### Screening films with (11-20) faces for a target electron affinity

The aim of this search is to find which of 12 films with (11-20) faces has an electron affinity of 1.68 eV, within 0.10 eV. The electron affinity is calculated for one candidate at a time with PW91 in SIESTA. The structures used here were relaxed beforehand with PBE.

The band gap of each candidate is known from earlier calculations and is listed below.

| candidate | crystal structure | film | band gap (eV) |
|---|---|---|---|
| Al2BAs3(11-20) | P3m1 | 5.8 Å | 0.2 |
| Si2GeC(11-20) | R3m | 3.6 Å | 0.8 |
| SiC3(11-20) | R3m | 4.3 Å | 0.5 |
| ScAlInN3(11-20) | P3m1 | 9.4 Å | 0.4 |
| Sc3Al2GaN6(11-20) | – | 9 Å, Ga at the surface | 1.0 |
| AlGaAsN(11-20) | P3m1 | 3.6 Å | 2.3 |
| NaHClF(11-20) | R3m | 4.1 Å | 5.6 |
| GaInN2(11-20) | R3m | 8.5 Å | 0.6 |
| GaInP2(11-20) | R3m | 8.1 Å | 1.4 |
| SrCaTeS(11-20) | R3m | 4.4 Å | 2.9 |
| AlGa2SbP2(11-20) | P3m1 | 8.1 Å | 1.0 |
| Al3GaInAs5(11-20) | R3m | 8.2 Å | 1.2 |

Earlier results for films with (11-20) faces show that those with a larger band gap mostly have a smaller electron affinity, and this guides the choice of candidates.

The search started from AlGaAsN(11-20), for which the calculated electron affinity is 3.06 eV. Since the value exceeds the target, the next candidate was chosen with a larger band gap. This is NaHClF(11-20), at 5.6 eV, and the result was 1.73 eV. The result matches the target of 1.68 eV, so this is the crystal that was looked for.